**Searching crystals that contain cadmium for a crystal with a chosen minimum direct gap**

The task is to pick out, among 14 crystals that contain cadmium, one with a minimum direct gap of 1.9 eV, within 0.1 eV. Each candidate is calculated in turn with MS2 in GPAW.

What earlier calculations tell us about the volume per atom of the candidates is summarised in this table.

| candidate | structure | volume per atom (Å³) |
|---|---|---|
| CdS | wurtzite | 25.283 |
| CdF2 | fluorite | 13.024 |
| CdSnS2 | P-4m2 | 29.272 |
| ZnCdSeS | R3m | 23.879 |
| Cd2TeSe | P-4m2 | 31.270 |
| In2CdS4 | spinel | 23.072 |
| CdS | zinc blende | 25.271 |
| Cd2PbSe3 | I-4m2 | 31.803 |
| ZnCdHgSe3 | P3m1 | 26.696 |
| CdSe | zinc blende | 28.489 |
| BeCdSeS | R3m | 20.887 |
| Cd2HgSeS2 | P3m1 | 26.586 |
| CdTe | wurtzite | 34.213 |
| Cd3Te2Se | P3m1 | 32.270 |

Among crystals that contain cadmium, the volume per atom and the minimum direct gap tend to move in opposite directions in earlier results, so a larger volume per atom points to a smaller minimum direct gap. This helps decide where to look.

To start with, ZnCdSeS is calculated and gives 1.5 eV.

Since the value is below the target, the search moves to a crystal with a smaller volume per atom, namely BeCdSeS (20.887 Å³), which gives 2.3 eV.

Joining the last two results with a straight line points to a volume per atom of about 22.383 Å³. Among those still untried, In2CdS4 (23.072 Å³) is nearest, and its result is 1.9 eV.

This is within the tolerance of the target value, so this crystal is the answer.